Calculations with Quantum ESPRESSO at the PBEsol level are used to find the pressure at which Ti2SN2 (Cmc2_1) has a density of 2.92 g/cm³ ± 0.04 g/cm³. No runs are provided outside the set 0, 2, 4 and 8 GPa.

At 8 GPa, the first calculation yields 3.68 g/cm³. Value so far: too high. Physically, pressure raises the density. The search therefore moves to 4 GPa, with the result 3.23 g/cm³. Fitting a straight line to the last two results puts the target near 1.2 GPa. The run at 2 GPa, the closest available setting, gives 3.09 g/cm³. A straight line through the last two runs reaches the target at about -0.4 GPa. The nearest available setting is 0 GPa, which gives 2.93 g/cm³. This value meets the target within the tolerance, and the search is finished after four runs.